Using PBEsol as run in VASP 6.6.1, calculations are performed for ScAu (CsCl type) at several values of the share of Au replaced by Pt until its volume per atom lies within 0.080 Å³ of 17.854 Å³. It should be kept in mind that the runs are restricted to the settings 0, 33.3, 66.7 and 100 %.

The first calculation, at 0 %, gives 18.907 Å³. With the first run at an extreme setting and its value too high, all remaining choices lay on one side. Of these, 33.3 % was taken next. Its result was 18.363 Å³. The last two runs define a straight line that crosses the target at about 64 %. Of the available settings, 66.7 % is closest, and it yields 17.848 Å³. This result lies close enough to the target, so no further runs are needed.